### Choosing the biaxial strain in the (0001) plane that gives PbSbAsO6 (P-31c) a target in-plane stress

In this exercise we ask at which biaxial strain in the (0001) plane the in-plane stress of PbSbAsO6 (P-31c) reaches 7.4 GPa, within 0.7 GPa. We answer it with LDA calculations in CP2K 2026.2. For this exercise, a calculation can be done at -2.4, -1.2, +1.2 and +2.4 %, but not in between or beyond these values.

Our first try is at +1.2 %, and it comes out at 3.5 GPa.

So far the result is too low. Here it helps that more stretching needs more tensile stress. Following that, we move to +2.4 %, which gives 6.9 GPa. That is within the tolerance of the target, so no further runs are needed.